To find which of 11 films with (11-20) faces came to an ionisation energy of 5.900 eV, within 0.050 eV, candidates were calculated singly in GPAW with PBE. Structural relaxation had been done beforehand with PBEsol. Earlier calculations had given the band gap for each candidate, listed in the table below.

```
candidate,crystal structure,film,band gap (eV)
Zn2SeS(11-20),R3m,7.8 Å,2.283
B2SbAs(11-20),R3m,7.1 Å,0.322
In3Sb2P(11-20),P3m1,8.9 Å,0.955
Ga2PN(11-20),P3m1,5.3 Å,1.085
Mg5Si5Sb2As8(11-20),–,"10 Å, Sb at the surface",0.317
Mg2Zn2Se3O(11-20),–,"8 Å, O at the surface",2.257
HgSnN2(11-20),R3m,7.1 Å,0.349
AlIn2Sb3(11-20),P3m1,4.5 Å,1.262
Zn2TeSe(11-20),P3m1,10.3 Å,1.710
B3PN2(11-20),P3m1,6.9 Å,0.253
KMgAs(11-20),P6_3mc,6.7 Å,0.716
```

For films with (11-20) faces, earlier results indicated that the ionisation energy was mostly higher where the band gap was larger. This rule guided the search.

KMgAs(11-20) was calculated first. Its ionisation energy was 3.692 eV. The result was too low, so a crystal with a larger band gap was taken next: Zn2SeS(11-20), whose band gap is 2.283 eV. It gave 5.871 eV. This crystal matched the target of 5.900 eV, and the search was ended after two runs.